This part searches for a value of the biaxial strain in the (001) plane that brings the volume per atom of Ba2ZrHfO6 (Fm-3m) to 14.911 Å³. Results within 0.020 Å³ count as a match. The method is PET-OMat-S, and the program is UPET. The set of possible settings is -1, -0.5, 0, +0.5 and +1 %, and no others can be run.

At 0 %, the first run gives 15.008 Å³. So far the result is too high. Since stretching a crystal usually gives it more volume, the next setting should be −1 %. The run with −1 % gives 14.794 Å³. The last two runs define a straight line. This line reaches the target at roughly −0.45 %. The run at the nearest setting, −0.5 %, gives 14.901 Å³. The result matches 14.911 Å³ within the tolerance. So the search stops after three runs.